**Target elastic constant C12: candidates among crystals of space group R3m**

Using VASP with PBE, we calculate the elastic constant C12 of 10 crystals of space group R3m one by one until one comes to 97.6 GPa, within 3.0 GPa.

For each candidate, the volume per atom is known from earlier calculations and is shown below.

```
candidate     volume per atom (Å³)
Zr2Co2SbP                   17.200
In4SbAsP2                   29.635
Zn4CdTe2S3                  24.983
Al2Ga3As4P                  23.082
AlInHgO4                    12.940
Mg2ZnCdO4                   10.733
Si3SnC4                     11.898
Al4GaSbAs4                  24.876
RbScPBr                     28.659
CsRbPtBr3Cl3                33.826
```

Earlier results for crystals of space group R3m show that those with a larger volume per atom mostly have a lower elastic constant C12. This guides the choice of candidates.

The first candidate is RbScPBr, and its elastic constant C12 comes out as 24.9 GPa.

Too low. The next choice is AlInHgO4, whose volume per atom of 12.940 Å³ is smaller, and its result is 108.4 GPa.

A linear estimate from the last two results gives a volume per atom of about 14.973 Å³. The closest remaining candidate is Zr2Co2SbP, at 17.200 Å³, which yields 97.4 GPa.

This is within the tolerance, so this crystal is the one sought.